**Finding the biaxial strain in the (001) plane that gives CaS (rock salt) the wanted minimum direct gap**

Using G0W0@LDA in ABINIT 10.8.3, we look for the biaxial strain in the (001) plane at which the minimum direct gap of CaS (rock salt) equals 5.115 eV to within 0.003 eV. Each crystal structure was first relaxed with PBE, and the calculations started from these geometries. Keep in mind that calculations are available only at -1.5, -0.75, 0, +0.75 and +1.5 %, so the answer has to be one of these settings.

A first run at 0 % gives 5.106 eV. Too low. To learn which direction helps, we make a second run at −1.5 % and obtain 5.005 eV. The direction was wrong. On the other side, at +0.75 %, we find 5.114 eV. This meets the target of 5.115 eV within the tolerance, so no further runs are needed.

The following table gathers every run from the steps above, in the order they were made.

| strain (%) | minimum direct gap (eV) |
|---|---|
| 0 | 5.106 |
| −1.5 | 5.005 |
| 0.75 | 5.114 |